# Search among crystals that contain silver for a target minimum direct gap

To identify which of 13 crystals that contain silver had a minimum direct gap of 3.6 eV within 0.1 eV, the candidates were calculated individually with HSE06@PBE in GPAW 26.7.0. The crystal structures had been relaxed beforehand with PBEsol. The table below gives the known mean atomic mass of each candidate.

```
candidate   structure  mean atomic mass (u)
KAgCl2             Cm                  54.5
RbHfAgTe3      P2_1/m                 125.8
KAl2AgF8         Cmmm                  29.4
Na5AgTe3        P-62m                  67.3
AgInTe2         I-42d                 119.5
AgPF4            Cmmm                  35.8
MgAg6Cl8        Fm-3m                  63.7
AgAuCl2           R3m                  93.9
LiIn2AgTe4        I-4                 106.9
Ag3SbS3           R3c                  77.4
NaLu2AgO4       I-4m2                  68.1
TaNbAg2O6        Amm2                  58.6
AgBr        rock salt                  93.9
```

Among crystals that contain silver, a higher mean atomic mass had been found mostly to go with a smaller minimum direct gap in earlier results. The search made use of this trend.

1. The search began with RbHfAgTe3, which gave a minimum direct gap of 0.9 eV.
2. As the value fell short of the target, the next candidate was Na5AgTe3, whose mean atomic mass was lower at 67.3 u. The result was 1.4 eV.
3. Being too low, the result led to the choice of KAl2AgF8, a crystal with a lower mean atomic mass of 29.4 u, which yielded 5.5 eV.
4. By a linear estimate from the two latest results, the target corresponds to a mean atomic mass of about 47.0 u. The closest remaining candidate, KAgCl2 at 54.5 u, yielded 3.5 eV.

The crystal was therefore the one sought, and the search concluded.